The question here is at which pressure the lattice parameter a of C (diamond) reaches 3.5561 Å, to within 0.0020 Å. We answer it with PET-OMat-S calculations in UPET. The calculations can only be run at the following settings: 0, 4, 8, 12 and 16 GPa.

Our first calculation is at 0 GPa. The result is 3.5738 Å.

The result so far is too high. Since pressure usually shortens the lattice parameters, the next setting should lie on the side that corrects this, so we ran 4 GPa, which gave 3.5628 Å.

From a linear estimate based on the last two runs, about 6.4 GPa should reach the target. The closest setting available is 8 GPa, giving 3.5522 Å.

Neither 4 GPa nor 8 GPa gives a result within the tolerance, although the target of 3.5561 Å lies between them and they are neighbours among the available settings. We therefore take 8 GPa as the closest, with 3.5522 Å. If the result changed linearly between the two, the target would be reached at about 6.5 GPa.